We determine the biaxial strain in the (0001) plane at which the band gap of MnNiO3 (R-3) reaches 1.71 eV, within 0.01 eV, using PBEsol+U calculations in SIESTA. All structures used here were relaxed beforehand with PBEsol. Calculations are available only at -0.8, 0, +0.8 and +1.6 %.

The first run, at 0 %, gives 1.76 eV.

A single run leaves the direction open, and the value is above the target. We therefore calculate at +0.8 % as well and obtain 1.73 eV.

The linear estimate from the last two runs places the target near +1.33 %. We run at +1.6 %, the closest available setting, and obtain 1.68 eV.

Although 1.71 eV falls between the results for the adjacent settings +0.8 % and +1.6 %, neither lies within the tolerance. The closest result is 1.73 eV, from +0.8 %. A linear estimate between the two places the target at about +1.12 %.